The task is to find, among 12 crystals that contain oxygen, a crystal with an effective electron mass of 1.524 mₑ, to within 0.010 mₑ. Each candidate is calculated separately with PBE+D3 in CP2K. Before these calculations, each structure had been relaxed with r2SCAN.

For every candidate, the band gap is already known from earlier calculations. Here they are.

```
candidate          band gap (eV)
SrAl2SnO6 (I-42m)           1.02
CdSi2SnO7 (C2)              2.90
MgZnAl4O8 (Cm)              3.44
K2CO3 (C2/c)                4.10
SiGeO4 (P2_1/c)             2.98
CsRbO2 (Imm2)               1.80
K2TeOF4 (Cmcm)              4.82
SnSiO4 (Pnc2)               2.51
CdSiGeSnO7 (P1)             2.42
Si3SnO8 (P2)                3.75
SiSn3O8 (P2)                1.65
LaHO2 (P2_1/m)              4.06
```

Among crystals that contain oxygen, a larger band gap has mostly gone with a larger effective electron mass in earlier results. This helps us decide which candidate to try. Our first calculation is for CdSi2SnO7. The effective electron mass is 0.368 mₑ. The result falls short of the target. So we look for a larger band gap and take K2CO3, with 4.10 eV. Its result is 0.601 mₑ. That is too low, so next we pick a crystal with a larger band gap: K2TeOF4, at 4.82 eV. It gives 1.522 mₑ. The result lies within the tolerance, so we have found the crystal we wanted after three runs.